Sought here is the share of Ga replaced by B that gives AlGa2InP4 (Amm2) a lattice parameter a of 3.74 Å within 0.02 Å. The values come from PET-MAD-S 1.6 in UPET. At settings other than 0, 25, 50, 75 and 100 %, no runs can be done.

With 25 % as the starting point, the value is 3.84 Å.
With the value above target and no direction yet known, a run at 0 % follows and yields 3.93 Å.
By a linear estimate, the target lies at about 53 %. Running at the nearest setting, 50 %, yields 3.73 Å.
This falls within the tolerance, so the search for 3.74 Å ends with three runs.